Here we have 13 crystals that contain phosphorus, and we look for one with a Debye temperature of 250 K, within 7 K. The Debye temperature is calculated for one candidate at a time with GFN1-xTB in tblite.

Each candidate's mean nearest-neighbour distance is known from earlier calculations, as shown in this table:

| candidate | structure | mean nearest-neighbour distance (Å) |
|---|---|---|
| In4BiAsP2 | R3m | 2.6503 |
| In3AsP2 | P6_3mc | 2.5898 |
| AlInP2 | P-4m2 | 2.4389 |
| Al2Ga2SbAsP2 | Pm | 2.4144 |
| B5SbAs2P2 | R3m | 2.0177 |
| GaIn2AsP2 | I-4m2 | 2.5102 |
| Al2InAsP2 | Imm2 | 2.4261 |
| In5AsP3N | Imm2 | 2.4961 |
| AlGa3In2AsP5 | Cm | 2.4290 |
| Al5As2P3 | R3m | 2.3963 |
| Al5As4P | Imm2 | 2.3950 |
| Al2InP3 | Imm2 | 2.4143 |
| Ga4InAs4P | I-4 | 2.4643 |

We can use a trend seen in earlier results for crystals that contain phosphorus. Those with a larger mean nearest-neighbour distance mostly have a lower Debye temperature, which tells us where to look.

1. For B5SbAs2P2, the first one we try, the Debye temperature is 684 K.
2. We are above the target, which points to a larger mean nearest-neighbour distance. The next candidate is GaIn2AsP2, with a mean nearest-neighbour distance of 2.5102 Å, and it gives 254 K.

This crystal matches the target of 250 K, so we are done after two runs.